Among 13 crystals of space group R3m that contain nitrogen, we look for a minimum direct gap of 2.41 eV, with a tolerance of 0.06 eV. The minimum direct gap is calculated with LDA in CP2K, one crystal after another. Structure relaxation had been done separately, with PBE.

Below, each candidate is shown with its mean atomic mass, which is known beforehand.

| candidate | mean atomic mass (u) |
|---|---|
| YSc2Al2N5 | 30.28 |
| AlB4N5 | 14.03 |
| YAlN2 | 35.98 |
| ScB4N5 | 15.82 |
| YSc2Ga2N5 | 38.83 |
| Si2GeN4 | 26.40 |
| Y2Sc4InN7 | 40.75 |
| Y2ScInN4 | 49.20 |
| YSc2In2N5 | 47.85 |
| Sc3AlInN5 | 34.67 |
| Ga3InN4 | 47.50 |
| Ge2SnN4 | 45.71 |
| Sc3AlGaN5 | 30.16 |

The choice is guided by a trend seen in earlier results for crystals of space group R3m that contain nitrogen: a higher mean atomic mass mostly means a smaller minimum direct gap.

First we calculate Y2ScInN4 and obtain 1.43 eV. We need a higher value, so we choose YAlN2 with its lower mean atomic mass of 35.98 u. It gives 2.43 eV. That meets the target: YAlN2, with 2.43 eV, found after two runs.